## Tuning the lattice parameter a of Ta (bcc) by share of Ta replaced by Fe

To find the share of Ta replaced by Fe giving Ta (bcc) a lattice parameter a of 3.2958 Å (tolerance 0.0200 Å), a series of EAM calculations was run in LAMMPS. Settings other than 0, 25, 50, 75 and 100 % cannot be run.

At 75 %, the calculated value is 2.8910 Å.

The value lies below the target. To fix the direction, a further run at 25 % is made. It gives 3.1598 Å.

Direction correct, step insufficient. The next run at 0 % gives 3.3025 Å.

The result is within the tolerance, so no further runs are needed. Total: three runs.